The aim is to determine the strain along [001] under uniaxial stress at which the mean nearest-neighbour distance of Al2CoRu (P4/mmm) reaches 2.499 Å to within 0.001 Å. The question is addressed through calculations with PBEsol in the unnamed plane-wave code. Runs were possible at -3, -1.5, 0, +1.5 and +3 % only, and the discussion below is confined to these settings.

A first run is made at 0 %, yielding 2.505 Å. At -1.5 %, the calculation gives 2.502 Å. This setting was selected because the preceding value was too high and because stretching a crystal usually moves its atoms apart. From the last two runs, a linear estimate gives about -3.0 %. Of the available settings, -3 % lies closest, and it yields 2.499 Å. This lies within the tolerance, and the search therefore ends after three runs.